This section finds the biaxial strain in the (100) plane that gives Sr2NbAlO6 (P4/mmm) a density of 5.455 g/cm³, within 0.020 g/cm³. All runs used rSCAN as implemented in VASP 6.6.1. Only -3, -2, -1 and 0 % are available as settings for the runs.

The first run, at 0 %, gives 5.337 g/cm³. It is known that stretching a crystal usually lowers its density. The result so far was too low, so the next setting was -2 %. This gave 5.492 g/cm³. The results at -2 % and 0 % bracket the target. A run at -1 %, between them, gives 5.414 g/cm³. Neither -2 % nor -1 % gives a result within the tolerance, although the two settings are neighbours and the target of 5.455 g/cm³ lies between their results. The best result is 5.492 g/cm³, for -2 %. A straight line through both results reaches the target at roughly -1.5 %.

All runs described above are collected in the following table, in order.

| strain (%) | density (g/cm³) |
|---|---|
| 0 | 5.337 |
| -2 | 5.492 |
| -1 | 5.414 |